## Finding the pressure at which LaScO3 (P3m1) reaches a target mean nearest-neighbour distance

We determine at what pressure the mean nearest-neighbour distance of LaScO3 (P3m1) comes to 2.1869 Å within a tolerance of 0.0006 Å. The calculations are carried out with r2SCAN in GPAW 26.7.0. Only the settings 0, 1.5, 3 and 4.5 GPa are admissible in the runs, which means that the search proceeds over these values alone.

At 4.5 GPa, the starting point of the search, the result is 2.1790 Å.

As the current result is too low and pressure usually brings the atoms closer together, the search continues on the side this indicates, with 1.5 GPa. That run gives 2.1866 Å.

This lies within the tolerance around the target of 2.1869 Å, so the search ends here after two runs.